We search for the share of Sb replaced by As at which the lattice parameter c of AlIn4Sb5 (I-4) equals 6.178 Å within 0.020 Å, using PET-OMat-S in UPET. Runs can only be done at 0, 20, 60, 80 and 100 %. Nothing in between is available.

The first run, at 60 %, gives 6.285 Å.

The value is above the target. To find the direction, a second run is made at 20 %, giving 6.458 Å.

A straight line through the two latest runs crosses the target at about 85 %. The run at 80 %, nearest to this, gives 6.186 Å.

The target of 6.178 Å is met within the tolerance, and the search finishes after three runs.